Searching among crystals of three elements for a given longitudinal speed of sound

Our search covers 11 crystals of three elements. The target is a longitudinal speed of sound of 5.193 km/s with a tolerance of 0.300 km/s. Each step is one calculation with PET-OMAD-S in UPET 0.3.1. The volume per atom of each candidate has been calculated before. These results are collected below.

| candidate | volume per atom (Å³) |
|---|---|
| BaAlSi (P-6m2) | 26.87 |
| MoGeO4 (I-4m2) | 11.76 |
| MgGeN2 (I-42d) | 11.78 |
| LaAuSb2 (P4/nmm) | 25.27 |
| Mg4TeSe3 (Cm) | 27.82 |
| Si7SnC8 (F-43m) | 10.99 |
| Ca2AsI (R-3m) | 29.78 |
| Si2GeSn (P-4m2) | 23.96 |
| Nb8C5N (Cmmm) | 12.23 |
| Ca3GeN (Pm-3m) | 21.47 |
| B2PN (Cm) | 8.65 |

We can make use of earlier results for crystals of three elements. In those, the volume per atom and the longitudinal speed of sound mostly move in opposite directions, so a larger volume per atom points to a lower longitudinal speed of sound.

Our first calculation is for LaAuSb2. The longitudinal speed of sound is 3.377 km/s.

The value is below the target. We therefore choose Ca3GeN, which has a smaller volume per atom of 21.47 Å³, and obtain 6.004 km/s.

A linear estimate from the last two results points to a volume per atom of about 22.64 Å³. Among the remaining crystals, Si2GeSn is closest at 23.96 Å³, and it yields 5.162 km/s.

That is close enough to 5.193 km/s, and the search ends with this crystal.